**How the strain along [110] under uniaxial stress was adjusted to set the minimum direct gap of Li3Sb (Fm-3m)**

We searched for the strain along [110] under uniaxial stress at which Li3Sb (Fm-3m) had a minimum direct gap of 2.21 eV, allowing a deviation of 0.01 eV. All runs used PBE in VASP. We could only run calculations at -1.6, -0.8, 0, +0.8 and +1.6 %, so we limited the search to these settings.

At 0 %, the first calculation gave 2.26 eV. That was too high. To learn which way the value changed, we ran a second calculation at -0.8 %, which gave 2.28 eV. A straight line through the last two runs reached the target at about +2.00 %. The nearest setting available was +1.6 %, which gave 2.16 eV. A linear estimate from the last two runs put the target near +0.60 %. We used +0.8 %, the closest setting we could take, and obtained 2.21 eV. This was within the tolerance, so the search stopped here.

For reference, every run from the steps above is collected here in the order it was carried out.

| strain (%) | minimum direct gap (eV) |
|---|---|
| 0 | 2.26 |
| -0.8 | 2.28 |
| 1.6 | 2.16 |
| 0.8 | 2.21 |